Which of 11 crystals of space group Amm2 that contain germanium has a volume per atom of 11.969 Å³, within 0.500 Å³? Candidates are calculated one after another with PBEsol in VASP. For each candidate, the known mean atomic mass is given in the following table.

```
candidate      mean atomic mass (u)
VMoSi3Ge                         51
W2Mo2Si5Ge3                      76
Cu4Hg2GeSnO8                     61
Ge7Sn                            78
Ni4Si3Ge                         49
Cu4Hg2GeSnSe8                    92
NbWSi3Ge                         72
Ag4SiGeSb4                      102
Mn5FeGe2                         59
Cu4Hg2GeSnS8                     69
Sr5CaGeSnO2                      70
```

Earlier results for crystals of space group Amm2 that contain germanium show that those with a higher mean atomic mass mostly have a larger volume per atom. This is used to guide the choice of candidates.

Cu4Hg2GeSnO8 is calculated first, giving 13.161 Å³. Since the value is too high, VMoSi3Ge is calculated next for its lower mean atomic mass of 51 u. The result is 13.357 Å³. The result for VMoSi3Ge moved away from the target, against the rule of thumb, so the mean atomic mass is not all that counts. The search is continued. Since the value is too high, Ni4Si3Ge is calculated next for its lower mean atomic mass of 49 u. The result is 11.712 Å³. This matches 11.969 Å³ within the tolerance, so the search is concluded with this crystal.